### How to find the share of N replaced by As that gives GaN (wurtzite) a wanted volume per atom

Here we search for the share of N replaced by As that gives GaN (wurtzite) a volume per atom of 15.649 Å³, with a tolerance of 1.000 Å³, by running PBEsol calculations in VASP. Runs are available at 0, 16.7, 66.7, 83.3 and 100 % and at no other settings.

We start at 100 % and get 22.692 Å³. The value from the first run, made at the end of the range, is too high. The remaining settings all lie on one side, so 83.3 % comes next. It yields 20.315 Å³.

A straight line through the last two runs reaches the target at about 51 %. The nearest available setting is 66.7 %, which gives 18.051 Å³. That was a step the right way but too small. Going on to 16.7 % gives 12.836 Å³. This search does not succeed. The neighbouring settings 16.7 % and 66.7 % give results on either side of the target of 15.649 Å³, but both are outside the tolerance. The closer result belongs to 66.7 %, at 18.051 Å³. Joining the two results with a straight line, we would expect the target at about 44 %.